The aim is the pressure that brings the lattice parameter a of TiS2 (rutile) to 5.845 Å, within 0.009 Å. Calculations with r2SCAN in the unnamed code answer this. Runs exist for 0, 2, 4 and 6 GPa and for no other setting.

At 4 GPa, the first run yields 5.783 Å. The current value is too low, and pressure usually shortens the lattice parameters. Accordingly, 0 GPa is tried next and yields 5.865 Å. Between 0 GPa and 4 GPa the result must pass the target, so we run at 2 GPa in between, obtaining 5.821 Å. Between the neighbouring settings 0 GPa and 2 GPa the result passes the target of 5.845 Å, yet neither run is within tolerance. The nearest result is 5.865 Å, from 0 GPa. Interpolating linearly gives about 0.9 GPa for the target.

The runs described above are summarized in the following table, in order of execution.

| pressure (GPa) | a (Å) |
|---|---|
| 4 | 5.783 |
| 0 | 5.865 |
| 2 | 5.821 |